### A target change in volume per atom among point defects in crystals that contain selenium

The question is which of 14 point defects in crystals that contain selenium reaches a change in volume per atom of -1.14 %, with a tolerance of 0.10 %. PBE+D3(BJ) calculations in GPAW 26.7.0 test one candidate at a time. From earlier calculations, the distance to the site's neighbours of every candidate is already known.

| candidate | crystal structure | defect | mean distance to neighbours (Å) |
|---|---|---|---|
| HfSnSe2S2 | P3m1 | 12.5% Sb | 2.951 |
| TaSnSe4 | P-3m1 | As-doped, cell of 24 atoms | 2.671 |
| GaInTeSe | P-6m2 | 25% Bi | 2.987 |
| Hf3Se2S4 | P-3m1 | 25% As | 2.792 |
| Hf2Se3S | P-3m1 | Bi-doped, cell of 36 atoms | 3.009 |
| WMoSe3S | P3m1 | P-doped, −2% biaxial strain in the (0001) plane, cell of 24 atoms | 2.419 |
| Ga4SeS3 | Cm | Hg-doped, cell of 32 atoms | 2.615 |
| SnSeS | P-3m1 | I-doped, cell of 24 atoms | 3.038 |
| W4Se5S3 | P3m1 | Ta-doped, cell of 36 atoms | 2.555 |
| NbVSe4 | P-6m2 | Ge-doped, cell of 24 atoms | 2.654 |
| W3MoTe4Se4 | Pmm2 | 12.5% Bi | 2.865 |
| In4TeSe2S | P3m1 | P-doped, cell of 32 atoms | 2.544 |
| Zr2TiSe3S3 | P3m1 | Sc-doped, cell of 36 atoms | 2.600 |
| MoSeS | Cm | 12.5% Br | 2.642 |

Within point defects in crystals that contain selenium, distance to the site's neighbours and change in volume per atom mostly rise together in earlier results, with a larger distance to the site's neighbours giving a larger change in volume per atom. This guides which candidate comes next. First up is As-doped TaSnSe4, with a result of -0.53 %. Too high, so the search moves to a smaller distance to the site's neighbours. Sc-doped Zr2TiSe3S3, at 2.600 Å, gives -1.09 %. Its result matches the target of -1.14 % within the tolerance, and the search stops after two runs.